The aim was to identify the strain along [0001] under uniaxial stress at which ScAl3C3 (P6_3/mmc) has a mean nearest-neighbour distance of 2.0620 Å, within 0.0006 Å. To this end, PBEsol calculations were carried out with VASP. The search is limited to the values -1, -0.5, 0, +0.5 and +1 %, at which calculations can be performed.

The first calculation, performed at +1 %, yielded 2.0653 Å. The value obtained so far was too high. Since stretching a crystal usually moves its atoms apart, the search moved to 0 %, which gave 2.0597 Å.

From a straight line through the two most recent points, the target is expected at about +0.41 %. The run at +0.5 %, the nearest available setting, yielded 2.0624 Å. This is within the tolerance, and the search was therefore ended.